Screening crystals of three elements for a specified mean nearest-neighbour distance

The task is to find, among 14 crystals of three elements, a crystal with a mean nearest-neighbour distance of 1.99 Å within 0.02 Å. We use PBEsol in VASP and treat the candidates one by one. Each candidate comes with a known mean atomic mass, listed here.

| candidate | mean atomic mass (u) |
|---|---|
| Al3P2N (I-4m2) | 26.2 |
| TiTaO4 (I-4m2) | 48.8 |
| ScCuS2 (I-42d) | 43.2 |
| NbSbO5 (Cmc2_1) | 42.1 |
| In5C3N (P6_3mc) | 69.3 |
| BaTiS3 (cubic perovskite) | 56.3 |
| MnCoNi2 (F-43m) | 57.8 |
| FeCoNi (Pmm2) | 57.8 |
| Ag6TeSe5 (P3m1) | 97.5 |
| TlAuTe2 (I-4m2) | 164.1 |
| AlAuS3 (Cc) | 64.0 |
| GaFe3B (Pm-3m) | 49.6 |
| HfTi5N6 (P2/m) | 41.8 |
| TiCu2Mo (P4mm) | 67.7 |

Earlier calculations on crystals of three elements reveal a trend: the crystals with a higher mean atomic mass mostly show a larger mean nearest-neighbour distance as well. The search follows this trend.

The search starts with GaFe3B. Its mean nearest-neighbour distance is 2.05 Å. This result is too high, so we turn to a crystal with a lower mean atomic mass: NbSbO5, whose mean atomic mass is 42.1 u. It gives 1.95 Å. The value lies below the target. We therefore choose TiTaO4, with a higher mean atomic mass of 48.8 u, and obtain 1.99 Å. Here the result agrees with the target of 1.99 Å, which identifies this crystal as the one sought.